The question was at which biaxial strain in the (100) plane the effective electron mass of HfO2 (P2_1/c) reached 1.42 mₑ, within 0.03 mₑ. It was answered with PBE calculations in SIESTA. Runs were available for -3, -1.5, 0, +1.5 and +3 %, and only for these.

Starting at +1.5 %, the calculation returned 1.28 mₑ. Too low so far. The direction could not be told from one run, so a run at 0 % was added, which gave 1.41 mₑ. With this the target of 1.42 mₑ was met within the tolerance, and the search stopped.